Using LDA in CP2K, we calculate the electron affinity of 8 films with (110) faces in sequence until one reaches 4.21 eV within 0.02 eV. The structures used here were obtained from an earlier relaxation with HSE06. Previous calculations provide the following values of band gap for the candidates:

| candidate | crystal structure | film | band gap (eV) |
|---|---|---|---|
| GeSn4Te5(110) | I4 | 13.9 Å | 0.88 |
| GaAlSb2(110) | I-42d | 13.0 Å | 0.64 |
| La2SeNF(110) | C2/m | 11.4 Å | 1.90 |
| HC2N3(110) | Cmc2_1 | 11.6 Å | 3.10 |
| Bi2SeO6(110) | Ccce | 5.3 Å | 2.96 |
| HgZnTe2(110) | I-42d | 13.4 Å | 0.88 |
| MgHgTe2(110) | I-42d | 11.4 Å | 1.31 |
| SnO2(110) | Pbcn | 3.7 Å | 1.54 |

Earlier results for films with (110) faces show that a larger band gap mostly goes with a smaller electron affinity, which guides the choice of candidates. For HgZnTe2(110), the first candidate, the electron affinity comes out as 4.27 eV. Too high: the next candidate needs a larger band gap. MgHgTe2(110), at 1.31 eV, yields 4.20 eV. The search concludes with this crystal, which matches the target.